What we set out to find was the thickness of a hydrogen-capped film with (110) faces that brought the band gap of SiC (zinc blende) to 3.41 eV within 0.04 eV, using HSE06@PBE calculations in GPAW. The structures we used had already been relaxed with r2SCAN, a different method from the one used here. Only the settings 4.6, 6.2, 7.7 and 9.2 Å are admissible for the calculations.

To begin with we ran at 4.6 Å, and the result was 3.72 eV.

That first run, at the outermost setting, gave a value that was too high. Nothing lay past it, so we went the other way to 6.2 Å, and the result was 3.44 eV.

That fell inside the tolerance, and we were done after two runs.